The question is at which biaxial strain in the (0001) plane the density of In2AsP (R3m) reaches 5.07 g/cm³, within 0.02 g/cm³. This is answered by calculations with PET-OMat-S in UPET 0.3.1. Calculations can be carried out at -3, -1.5, 0, +1.5 and +3 % only.

The first run, at 0 %, gives 4.97 g/cm³.
The value so far is too low. Since stretching a crystal usually lowers its density, the next run uses -3 %, which gives 5.19 g/cm³.
A linear estimate from the last two runs puts the target at about -1.4 %. The closest setting available, -1.5 %, was used and gives 5.08 g/cm³.
With 5.08 g/cm³ at -1.5 %, the target of 5.07 g/cm³ is met. In total, three runs were needed.